Searching crystals that contain silver for a given formation energy

This section looks for one among 10 crystals that contain silver with a formation energy of -0.5240 eV/atom, within 0.0800 eV/atom. Candidates are calculated one at a time with PBEsol in VASP. The table lists each candidate with its mean atomic mass, which is already known.

\begin{tabular}{lr}
\hline
candidate & mean atomic mass (u) \\
\hline
CsKScAgCl6 (P4/nmm) & 53.8 \\
ScInAg2 (Heusler) & 93.9 \\
AgW6 (Fmmm) & 173.0 \\
Al6Ag (R-3) & 38.5 \\
NiAg2GeTe4 (I-42m) & 107.2 \\
GaCuAg (I4mm) & 80.4 \\
ScInAg2O4 (P-3m1) & 54.9 \\
NiAgSe2S2 (P2/m) & 64.8 \\
In2AgN (P4/mmm) & 87.9 \\
NbAg3S4 (P-43m) & 68.1 \\
\hline
\end{tabular}

Earlier results for crystals that contain silver show that those with a higher mean atomic mass mostly have a higher formation energy. This guides the choice. The search starts with ScInAg2. It gives -0.3588 eV/atom. The value is too high. So the search moves to a lower mean atomic mass. The next candidate is GaCuAg (80.4 u), which gives -0.0274 eV/atom. The value for GaCuAg does not follow the rule of thumb. It moved away from the target. Other factors besides the mean atomic mass matter. The search continues. With the result above the target, CsKScAgCl6 is chosen for its lower mean atomic mass of 53.8 u. It gives -1.8059 eV/atom. A linear estimate from the last two results places the target near a mean atomic mass of 73.0 u. The closest remaining candidate is NbAg3S4 (68.1 u). It gives -0.4805 eV/atom. The value is close enough to -0.5240 eV/atom. This crystal is therefore the answer.